**Search among crystals that contain bromine for a given longitudinal speed of sound**

Task: find, among 14 crystals that contain bromine, a crystal whose longitudinal speed of sound is 2.8 km/s (tolerance 0.1 km/s). Method: SevenNet-0, program: SevenNet, one candidate per run. Known in advance for every candidate: the mean atomic mass.

```
candidate            structure  mean atomic mass (u)
La2C2BrN4Cl                 Pm                  47.3
Cs3Mg3Br7Cl2              C2/m                  73.5
Cd2SbBr                   P3m1                 106.6
Y4BrCl3O4                 I4mm                  50.5
Cs3Mg3Br5Cl4               P-1                  67.5
CsRbPdIBr5                Imm2                  94.6
Li8H6BrClO6                 Pm                  12.4
CsCdBr3       cubic perovskite                  97.0
Ba2Br2O                   Cmmm                  90.1
Ca2AuBrO2                 R-3m                  64.8
Tl2PBr                  P4/mmm                 129.9
CsRb3I2Br2              I4/mmm                 100.4
RbCdBr3       cubic perovskite                  87.5
CsTlBr3       cubic perovskite                 115.4
```

The choice is guided by earlier results for crystals that contain bromine: in these, a higher mean atomic mass mostly comes with a lower longitudinal speed of sound.

For CsRb3I2Br2, the first candidate, the calculated longitudinal speed of sound is 2.1 km/s. Since the value is below the target, we move to a lower mean atomic mass and take Cs3Mg3Br7Cl2, whose mean atomic mass is 73.5 u. The result is 2.6 km/s. A line through the last two points meets the target at a mean atomic mass of about 62.7 u. Ca2AuBrO2, with 64.8 u, lies closest and yields 4.1 km/s. A straight line through the last two results puts the target at a mean atomic mass of about 72.3 u. Of the remaining candidates, Cs3Mg3Br5Cl4 comes nearest (67.5 u). It gives 2.8 km/s. The tolerance is met, and the search ends with this crystal.